Among 13 crystals of four elements, one with a band gap of 5.45 eV within 0.10 eV is sought. Each candidate is calculated separately using PBEsol in VASP.

From earlier calculations, the mean nearest-neighbour distance of each candidate is known. The values are given in the following table.

```
candidate           mean nearest-neighbour distance (Å)
K3NaS2O8 (P-3m1)                                   1.81
Al3InSb2As2 (Pm)                                   2.54
CaZn2CdO4 (P3m1)                                   2.04
TiNbWC2 (R3m)                                      2.12
Rb2SnPbCl6 (P4/m)                                  2.91
Ca2ZnWO6 (I4/m)                                    2.03
MnInNiRh (Pmmm)                                    2.65
Zr4Te3SeS4 (Cm)                                    2.64
Na3LiGe8N12 (Cm)                                   1.90
Lu6ZnPbC2 (P4/mmm)                                 2.53
Al4TeSeS2 (Pm)                                     2.36
Cd2HgTeS2 (P3m1)                                   2.58
Fe2CoPt2Ru3 (Pmm2)                                 2.58
```

The choice was guided by earlier results for crystals of four elements, in which a larger mean nearest-neighbour distance mostly comes with a smaller band gap. The search begins with Al4TeSeS2, which gives 1.55 eV. The value is under the target. Next is K3NaS2O8, whose mean nearest-neighbour distance is smaller, at 1.81 Å. The result is 5.48 eV. The target is met by K3NaS2O8, with a value of 5.48 eV.